## Pressure needed to reach a target change in volume per atom in Sr2ZnPdSi6 (Cm)

At which pressure does the change in volume per atom of Sr2ZnPdSi6 (Cm) reach −16.9 %, within 0.6 %? This is answered here by calculations with PET-OMat-S in UPET. For this question, results exist at 5, 10, 15 and 20 GPa only.

The first run, at 5 GPa, gives −5.8 %. The search began at one boundary of the settings, where the value proved too high. Moving to the only side left, it tries 10 GPa and finds −10.3 %. From the last two runs, a linear estimate places the target at roughly 17.3 GPa. The next run is at 15 GPa, the closest available setting, and yields −13.8 %. Drawing a straight line through the last two points gives about 19.4 GPa for the target. The nearest setting we can use is 20 GPa. It gives −16.8 %. Since this lies within the tolerance, the search is finished.